Finding the thickness of a film with (11-20) faces at which MgZnO2 (R3m) reaches a target minimum direct gap

In this section I look for the thickness of a film with (11-20) faces that brings the minimum direct gap of MgZnO2 (R3m) to 1.788 eV, within 0.010 eV, with calculations done in CP2K at the LDA level. Before these calculations, the structures of the crystals had been relaxed with a different method, PBE. Only the settings 4.9, 6.5, 8.2 and 9.8 Å were available for the runs.

Starting at 6.5 Å, the calculation returns 1.985 eV. This is too high, and one run alone does not show which way to go, so a second run was made at 4.9 Å, which gives 2.020 eV. Because the last step was in the wrong direction, 8.2 Å, on the opposite side, was tried next, and it gives 1.859 eV. Since the last change moved the value the right way but not far enough, I went further to 9.8 Å, where the result is 1.790 eV. This is close enough to the target of 1.788 eV, so the search ended after four runs.